At which biaxial strain in the (001) plane does the volume per atom of Sc2GeTe2Se2 (I-4m2) reach 24.122 Å³, to within 0.080 Å³? Calculations with WC in GPAW answer the question. The available runs cover -3.6, -2.4, -1.2 and 0 % and nothing in between.

A first run at -3.6 % returns 23.551 Å³. So far the result is too low, and stretching a crystal usually gives it more volume. That points the search toward -2.4 %, where the value becomes 24.068 Å³. With the target reached within the tolerance, no further runs are needed. In total the search took two runs.